ThO2 (fluorite): the minimum optical phonon frequency as a function of the shear strain between [001] and [110]

The aim is to find the shear strain between [001] and [110] at which ThO2 (fluorite) has a minimum optical phonon frequency of 269.06 cm⁻¹, to within 0.90 cm⁻¹. Each run uses PBEsol in the unnamed code. The accessible settings are limited to 0, +1.8, +3.6 and +5.4 %.

The search begins at 0 %, which gives 280.54 cm⁻¹. A value too high at the extreme setting leaves settings on one side only. Of these, +1.8 % comes next. Its result is 274.35 cm⁻¹. A straight line through the last two runs reaches the target at about +3.3 %. The nearest available setting is +3.6 %, which gives 268.48 cm⁻¹. With the target at 269.06 cm⁻¹, the result falls within the tolerance. The search therefore stops.